Screening crystals that contain silicon for a prescribed effective electron mass

A crystal with an effective electron mass of 0.612 mₑ, within 0.020 mₑ, is sought among 11 crystals that contain silicon. One candidate at a time is calculated with PBEsol in GPAW. Earlier calculations provide the band gap for every candidate. The following table collects these values.

| candidate | band gap (eV) |
|---|---|
| HfSi3O8 (C2) | 5.199 |
| Cd4SiSnO8 (P2/m) | 0.635 |
| Si7SnC8 (F-43m) | 1.333 |
| MgSiP2 (I-42d) | 1.145 |
| In4Si3O12 (I-43d) | 1.361 |
| ZrSiO4 (P2_1) | 2.376 |
| Si5Sn3 (P-43m) | 0.433 |
| Si2CSO (Cc) | 2.644 |
| Be2SiGeAsP3 (P1) | 0.609 |
| Hf2SiGeO8 (P2/m) | 1.655 |
| Y2Ni2SiTe (R3m) | 0.356 |

We rely on a trend found in earlier results for crystals that contain silicon. A larger band gap there mostly comes with a larger effective electron mass. This trend informs which candidate to try.

The first calculation, for Si5Sn3, gives 0.167 mₑ. The value lies below the target. The next choice is Si2CSO, with a larger band gap of 2.644 eV. It gives 0.630 mₑ. The result agrees with the target of 0.612 mₑ within the tolerance. This crystal is the one looked for.